Selection of crystals of space group P3m1 by c-axis lattice thermal conductivity at 300 K

Among 13 crystals of space group P3m1, one with a c-axis lattice thermal conductivity at 300 K of 33.3 W/(m K), within 1.0 W/(m K), was sought. Each candidate was calculated in turn with PET-OMAD-S in UPET.

The following table lists the mean atomic mass of each candidate, which was known before any calculation.

| candidate | mean atomic mass (u) |
|---|---|
| Zn2Cd2TeS3 | 72 |
| AlGa2N3 | 35 |
| AlGa3Sb4 | 90 |
| GaAlP2 | 40 |
| MgCd2Se3 | 81 |
| HgZnTe2 | 130 |
| Cd6Te3Se2S | 104 |
| AlIn2As3 | 80 |
| AlGaSbAs | 73 |
| Cd2HgSe3 | 110 |
| ScIn3N4 | 56 |
| MgHgTe2 | 120 |
| AlIn2P3 | 58 |

In earlier results for crystals of space group P3m1, those with a higher mean atomic mass mostly had a lower c-axis lattice thermal conductivity at 300 K, and this trend guided the search.

First, HgZnTe2 was calculated, giving 0.8 W/(m K).

This was too low, so a crystal with a lower mean atomic mass came next: AlGa3Sb4, with a mean atomic mass of 90 u. It gave 20.0 W/(m K).

A linear estimate from the last two results placed the target near a mean atomic mass of 62 u. The closest remaining candidate was AlIn2P3, at 58 u, which gave 21.4 W/(m K).

Being too low, this pointed to a crystal with a lower mean atomic mass. The choice was GaAlP2, with 40 u, and it gave 35.4 W/(m K).

The value exceeded the target, so the search moved to a higher mean atomic mass, taking ScIn3N4 (56 u). It gave 33.1 W/(m K).

This crystal met the target of 33.3 W/(m K) and was therefore the one sought.